This entry records a search for the pressure that brings the mean nearest-neighbour distance of NbS (NiAs type) to 2.493 Å, with a tolerance of 0.002 Å. Each run uses HSE06 in the unnamed plane-wave code. Results can only be obtained for 0, 2.5, 5 and 7.5 GPa.

At 0 GPa, the first calculation gives 2.506 Å. At this stage the result is too high. It is known that pressure usually brings the atoms closer together, so the search moved to 2.5 GPa, which gave 2.496 Å. The last step went the right way but not far enough, so the next run is at 5 GPa. It gives 2.487 Å. No available setting reaches 2.493 Å within the tolerance. The adjacent settings 2.5 GPa and 5 GPa give results on either side of it. Setting 2.5 GPa is the closer, with 2.496 Å, and a linear estimate between the two gives about 3.3 GPa.

Below is the full set of runs, listed in the order performed.

```
pressure (GPa),mean nearest-neighbour distance (Å)
0,2.506
2.5,2.496
5,2.487
```